The aim is the pressure giving MgCdS2 (P3m1) a band gap of 2.044 eV, within 0.010 eV, found by WC calculations in Elk. Structural relaxation preceded the calculations and was done with LDA. Results are available solely for 0, 2, 4 and 8 GPa.

At 0 GPa the result is 1.967 eV.

The next run uses 2 GPa and gives 2.049 eV. It lies on the only remaining side, because the first run, at an extreme setting, was too low. This meets the target within the tolerance and concludes the search.